## Which pressure gives LiTa2AgS6 (Cmmm) the wanted density

This exercise finds the pressure giving LiTa2AgS6 (Cmmm) a density of 6.06 g/cm³, within 0.02 g/cm³. All runs are PBEsol calculations in VASP 6.6.1. The choice of settings is limited to 0, 1.5, 3, 4.5 and 6 GPa.

The search begins at 6 GPa, with a result of 6.09 g/cm³. The value so far is too high. Since pressure raises the density, the next run uses 4.5 GPa. It gives 6.00 g/cm³. Between the neighbouring settings 4.5 GPa and 6 GPa the result passes the target of 6.06 g/cm³, yet neither falls within the tolerance. The closer one is 6 GPa, at 6.09 g/cm³. By linear interpolation the target would be reached at about 5.5 GPa.